### The transverse speed of sound of LiAlO2 (R-3m) as a function of biaxial strain in the (11-20) plane

At which biaxial strain in the (11-20) plane does the transverse speed of sound of LiAlO2 (R-3m) reach 5.491 km/s, within 0.020 km/s? We answer this with PBEsol calculations in Quantum ESPRESSO 7.5. Only the settings -0.8, 0, +0.8 and +1.6 % are available for runs.

The search begins at 0 %, with a result of 5.622 km/s.

Since the value is too high and the direction is unknown, we try -0.8 %. This gives 5.734 km/s.

The last two runs define a line that meets the target near +0.94 %. Running at +0.8 %, the nearest setting, gives 5.505 km/s.

This meets the target of 5.491 km/s within the tolerance, and the search stops.

The table below lists all runs described above, in the order in which they were made.

| strain (%) | transverse speed of sound (km/s) |
|---|---|
| 0 | 5.622 |
| -0.8 | 5.734 |
| 0.8 | 5.505 |